In this example we had 15 crystals of space group P4/mmm and wanted to find one with a longitudinal speed of sound of 6.649 km/s, within 0.200 km/s. We calculated the longitudinal speed of sound with PBEsol in VASP 6.6.1, one candidate at a time. The volume per atom of each candidate was already known from earlier calculations. We listed these values in the table below.

```
candidate	volume per atom (Å³)
YBi2ClO4	16.317
CuIr2W	13.851
Cs2YAgCl6	30.826
CaMg2PN	16.359
AlIrMo2	14.742
LaSn2Pb	27.383
Ti2AlCu	14.745
Mg4GeSn	23.434
CuRu3	12.974
Al2CoNi	11.526
Ta2VMo3	15.598
Rb2TaNbO6	13.059
Mg2AuRh	15.688
Y2ScAlO6	11.280
Co2NiPt	11.705
```

We used a trend seen in earlier results for crystals of space group P4/mmm: those with a larger volume per atom mostly had a lower longitudinal speed of sound. This guided which candidate we picked.

We started with Co2NiPt. Its longitudinal speed of sound was 5.540 km/s. We were below the target. Following the rule of thumb, we tried Y2ScAlO6, whose volume per atom of 11.280 Å³ is smaller. The result was 8.165 km/s. The result was above the target. We therefore picked Al2CoNi, with a larger volume per atom of 11.526 Å³, and got 6.650 km/s. Its result fell within the tolerance of the target, and we ended the search after three runs.